This section determines, by PBE calculations in VASP 6.6.1, the biaxial strain in the (0001) plane that brings the minimum direct gap of SiC (P6_3mc) to 3.26 eV with a tolerance of 0.01 eV. Runs may be carried out at -3, -2, -1 and 0 %, and at no other settings.

The search begins at 0 %, where the value is 3.34 eV.

The first run was made at one end of the range of settings, and its value came out too high. Only settings on one side of it therefore remain, so -2 % was run next, giving 3.26 eV. With 3.26 eV at -2 %, the target of 3.26 eV is met. The search is complete after two runs.